We had 11 crystals that contain titanium and wanted one with a Debye temperature of 893.48 K, give or take 20.00 K. Each candidate took its own PET-OMAD-S calculation in UPET, one after the other. The mean atomic mass of every candidate was already known and was listed as follows.

```json
[
  {"candidate": "ZrTiTa2Si4 (Pm)", "mean atomic mass (u)": 77},
  {"candidate": "Hf3TiSi2C6 (P31m)", "mean atomic mass (u)": 59},
  {"candidate": "TiW2SnS8 (C2/m)", "mean atomic mass (u)": 66},
  {"candidate": "TiB12C2 (R-3m)", "mean atomic mass (u)": 13},
  {"candidate": "ZrTi3Ni4Sn4 (P-43m)", "mean atomic mass (u)": 79},
  {"candidate": "Zr2HfTi3N6 (C2/m)", "mean atomic mass (u)": 49},
  {"candidate": "ZrTi7Si8 (Pmmm)", "mean atomic mass (u)": 41},
  {"candidate": "Ti2GaCu (P4/mmm)", "mean atomic mass (u)": 57},
  {"candidate": "Ti4CN3 (P4/mmm)", "mean atomic mass (u)": 31},
  {"candidate": "TiMo2 (I4/mmm)", "mean atomic mass (u)": 80},
  {"candidate": "TiSnN2 (Ima2)", "mean atomic mass (u)": 49}
]
```

Among crystals that contain titanium, earlier results showed a higher mean atomic mass mostly going with a lower Debye temperature, and that guided which candidate we picked.

1. First up was ZrTiTa2Si4. Its Debye temperature was 462.22 K.
2. With the result below the target, we chose Zr2HfTi3N6, which had a lower mean atomic mass at 49 u, and got 664.84 K.
3. The linear estimate from the last two results gave a mean atomic mass of about 17 u for the target. Nearest among the rest was TiB12C2, at 13 u, with a result of 1236.59 K.
4. We drew a straight line through the last two points, which hit the target at a mean atomic mass of about 35 u. The closest remaining candidate was Ti4CN3 (31 u), and it came out at 887.67 K.

That matched the target of 893.48 K, and the search ended after four runs.